At which strain along [001] under uniaxial stress does the volume per atom of AgAuPb3 (C2) come to 25.25 Å³, within 0.01 Å³? Calculations with PBEsol in the unnamed code answer this. Runs are available only at the following settings: -4.5, -3, -1.5 and 0 %.

A first run at 0 % yields 25.08 Å³. Since the first value, taken at one end of the available settings, was too low, the remaining candidates all lie on a single side. Next comes -3 %, and it gives 25.18 Å³. Drawing a straight line through the last two results puts the target near -5.1 %. The closest setting on offer is -4.5 %, and it gives 25.25 Å³. That is within the tolerance of the target, so the search ends after three runs in total.

All runs from this section are collected below, in the order in which they were made.

```
strain (%)  volume per atom (Å³)
0                          25.08
-3                         25.18
-4.5                       25.25
```